Question: which of 11 sodium-doped crystals has a change in volume per atom of -0.574 %, within 0.100 %? The change in volume per atom is calculated with SevenNet-0 in SevenNet 0.13.0, one candidate at a time.

Distance to the site's neighbours for each candidate, from earlier calculations:

\begin{tabular}{lrrr}
\hline
candidate & crystal structure & defect & mean distance to neighbours (Å) \\
\hline
GeO2 & P4\_2/mnm & Na-doped, cell of 48 atoms & 2.1544 \\
InP & wurtzite & Na-doped, cell of 36 atoms & 2.7037 \\
Mg2Al3GaO8 & C2/m & Na-doped, cell of 28 atoms & 2.1805 \\
Mg2NbAlO6 & R3 & Na-doped, cell of 40 atoms & 2.3121 \\
Ca2ZnP2 & I4/mmm & Na-doped, cell of 25 atoms & 3.0173 \\
ZrTi3Si4 & Pm & Na-doped, −2.4\% biaxial strain in the (100) plane, cell of 32 atoms & 2.7457 \\
IrO2 & P4\_2/mnm & Na-doped, cell of 24 atoms & 2.1824 \\
CaB2S4 & Cccm & Na-doped, cell of 42 atoms & 3.0407 \\
Cu2ZnSnS4 & I-4 & Na-doped, cell of 32 atoms & 2.6037 \\
Sr2HfRuO6 & I4/m & Na-doped, cell of 30 atoms & 2.8771 \\
AuSn & NiAs type & Na-doped, cell of 32 atoms & 3.0274 \\
\hline
\end{tabular}

For sodium-doped crystals, earlier results indicate that the change in volume per atom is mostly smaller where the distance to the site's neighbours is larger. The search uses this to decide which candidate to try.

1. The search starts with Na-doped IrO2. The result is 1.944 %.
2. Above the target. A larger distance to the site's neighbours is needed, so Na-doped Sr2HfRuO6 comes next, with 2.8771 Å. Its result is -0.945 %.
3. By a straight line through the two latest results, the target lies near a distance to the site's neighbours of 2.7879 Å. Na-doped ZrTi3Si4 is closest among the rest, at 2.7457 Å, and gives 0.390 %.

Status: no match. Expected distance to the site's neighbours range: 2.7457 Å to 2.8771 Å, from the results so far and the search rule. Untried candidates in this range: none. Closest result: Na-doped Sr2HfRuO6, with -0.945 %.